The biaxial strain in the (0001) plane is adjusted until the volume per atom of Zn2GeSnO6 (R3) lies within 0.03 Å³ of 10.28 Å³. Each run uses SevenNet-l3i5 as implemented in SevenNet. Runs could be carried out at -4.5, -3, -1.5 and 0 % and at no other setting.

The initial setting is 0 %. It gives 10.85 Å³. The value obtained so far was too high. It is known that stretching a crystal usually gives it more volume. The next run therefore used -3 %, on the side this points to. It gave 10.48 Å³. Drawing a straight line through the last two points places the target near -4.6 %. At -4.5 %, the nearest setting, the result is 10.30 Å³. This result lies within the tolerance, so the search ends here.